There are 13 crystals that contain gallium to choose from. We want one whose effective hole mass is 0.523 mₑ, to within 0.020 mₑ. The effective hole mass is calculated for each candidate in turn, with GPAW at the PBE+D3(BJ) level. Structure relaxation was done separately, with PBEsol.

The minimum direct gap of every candidate is already known from earlier calculations. Here they are.

```
candidate   structure  minimum direct gap (eV)
Ga2InP3         I-4m2                     1.29
LiGaS2          P-3m1                     2.17
Zn2GaCuS4       I-42m                     1.35
AlGa2AsP2        Imm2                     1.78
AlGaSe3            Cm                     1.00
GaN          wurtzite                     2.05
ZnGa2Se4          I-4                     1.58
Al2Ga3InP6      P-4m2                     1.50
Al4GaInSb6       P3m1                     0.33
Ga2HgS4           I-4                     1.75
GaInCu2S4         I-4                     0.46
GaCu2BS4          I-4                     1.84
AlGaInN3           Cc                     1.77
```

We pick candidates using earlier results for crystals that contain gallium. In that group, minimum direct gaps and effective hole masses mostly rise together. First up is Al4GaInSb6, with an effective hole mass of 0.150 mₑ. Too low. We move to a larger minimum direct gap and try Ga2InP3 (1.29 eV). The result is 0.193 mₑ. Since the value is too low, we look for a larger minimum direct gap. LiGaS2 has 2.17 eV. It gives 0.524 mₑ. This crystal matches the target within the tolerance. The search is done.